We want the biaxial strain in the (0001) plane at which B2SbAs3 (P-6m2) has an in-plane stress of -2.551 GPa. A deviation of up to 0.100 GPa is acceptable. The calculations use PBE+D3(BJ) in GPAW 26.7.0. Only the settings -2, -1, +1 and +2 % are open to us.

The starting point is -1 %. There the value is -2.278 GPa. So far the value is too high. We know that more stretching needs more tensile stress. The search therefore moves to -2 %. The result is -2.904 GPa. -2 % and -1 % are neighbouring settings. The target of -2.551 GPa lies between their results. Neither result is within the tolerance. The closest run is -1 %, at -2.278 GPa. A straight line between the two results reaches the target at about -1.4 %.